Finding a crystal with a wanted formation energy among crystals of space group P4/mmm that contain chlorine

The task is to pick from 10 crystals of space group P4/mmm that contain chlorine the one whose formation energy is −1.05 eV/atom, to within 0.03 eV/atom. Each candidate in turn is calculated with PBE, using Quantum ESPRESSO.

Earlier calculations give the volume per atom of each candidate:

| candidate | volume per atom (Å³) |
|---|---|
| MgVPCl | 17.746 |
| LiCuCl2 | 16.948 |
| NaLiCl2 | 20.444 |
| NaCuCl2 | 19.523 |
| Cs3Na2Cl5 | 30.934 |
| Cs5ICl4 | 45.955 |
| Rb5ICl4 | 39.790 |
| K5ICl4 | 34.620 |
| K2FeCuCl6 | 24.143 |
| NaAgCl2 | 22.496 |

For crystals of space group P4/mmm that contain chlorine, earlier results show that a larger volume per atom mostly goes with a lower formation energy. This guides the choice.

1. Starting with K2FeCuCl6, we obtain −1.20 eV/atom.
2. The value is too low. Next comes NaLiCl2, whose volume per atom is smaller, at 20.444 Å³. It gives −1.81 eV/atom.
3. With NaLiCl2, the value moved away from the target. So the volume per atom does not settle the result by itself. We keep searching. Since the value is too low, the next candidate has a smaller volume per atom. That is LiCuCl2, with 16.948 Å³. Its result is −1.04 eV/atom.

This is the crystal we looked for.